### Selecting from crystals of space group Cm by estimated Vickers hardness

The task is to find, among 9 crystals of space group Cm, one whose estimated Vickers hardness equals 2.23 GPa within 0.10 GPa. Calculations with SevenNet-0 in SevenNet are done one candidate at a time. Each candidate's formation energy is available from earlier calculations. These values appear in the table that follows.

| candidate | formation energy (eV/atom) |
|---|---|
| Al12Sb2AsP9 | -0.527 |
| AlGa5Sb5P | -0.167 |
| Al4BP5 | -0.482 |
| GaIn5As5P | -0.244 |
| Al3SbAs2 | -0.383 |
| Si5Sn7 | 0.149 |
| Al4As3P | -0.533 |
| Al3SbAsP | -0.417 |
| Ga5Sb2AsP2 | -0.264 |

We draw on earlier results for crystals of space group Cm. In these, a higher formation energy usually comes with a lower estimated Vickers hardness. The search is guided accordingly.

We begin with Al4BP5. The result is 5.60 GPa. The value is too high. A higher formation energy is called for, so Si5Sn7 comes next (0.149 eV/atom). The result is 2.02 GPa. This is too low. The next candidate should have a lower formation energy. We take AlGa5Sb5P, with a formation energy of -0.167 eV/atom. It gives 2.67 GPa. This search closes without a result after three runs. Its guiding rule and the values found so far point to a formation energy above -0.167 eV/atom and below 0.149 eV/atom. No candidate left untried lies in that window. The best approach was 2.02 GPa, for Si5Sn7.